**Which biaxial strain in the (001) plane gives GaAs (zinc blende) the mean nearest-neighbour distance I want**

At which biaxial strain in the (001) plane does the mean nearest-neighbour distance of GaAs (zinc blende) reach 2.505 Å, within 0.002 Å? I answered this with PBEsol calculations in GPAW. Runs are possible at 0, +1.5, +3 and +4.5 % and at no other settings.

I began with 0 % and got 2.464 Å. The result so far is too low. Since stretching a crystal usually moves its atoms apart, I moved to +3 %, which gives 2.491 Å. A straight line through the last two runs reaches the target at about +4.6 %. The nearest setting available is +4.5 %, which gives 2.504 Å. The target of 2.505 Å is met within the tolerance, and the search stops.

Here are all the runs described above, in the order I made them.

| strain (%) | mean nearest-neighbour distance (Å) |
|---|---|
| 0 | 2.464 |
| 3 | 2.491 |
| 4.5 | 2.504 |